The objective is a mean nearest-neighbour distance of 1.9171 Å for InAlN2 (P3m1), to within 0.0009 Å, by adjusting the thickness of a film with (11-20) faces. Each run is a PBEsol calculation in Quantum ESPRESSO. Calculations are available only at the following settings: 5, 6.6, 8.3 and 9.9 Å.

At 9.9 Å, the initial run gives 1.9206 Å. The opening run was placed at the end of the range and returned a value above the target. This leaves candidate settings on one side only. The run at 6.6 Å follows and yields 1.9023 Å. As the runs at 6.6 Å and 9.9 Å bracket the target, 8.3 Å is tried next. It gives 1.9177 Å. The result is close enough to the target, and the search stops after three runs.